The energy above the undeformed crystal of PbO2 (rutile) is to reach 1.7 meV/atom within 0.5 meV/atom. The uniaxial strain along z needed is found by calculations with PBE in the unnamed code. The available settings are limited to -3, -2.4, -1.8, -1.2 and −0.6 %.

At −2.4 % the value is 6.7 meV/atom. The value so far is too high. Since the energy rises as the crystal is deformed further, the next setting is −1.8 %, which gives 3.7 meV/atom. Right direction, not far enough. Next −1.2 %: 1.6 meV/atom. That matches 1.7 meV/atom within tolerance, and the search stops here, after three runs.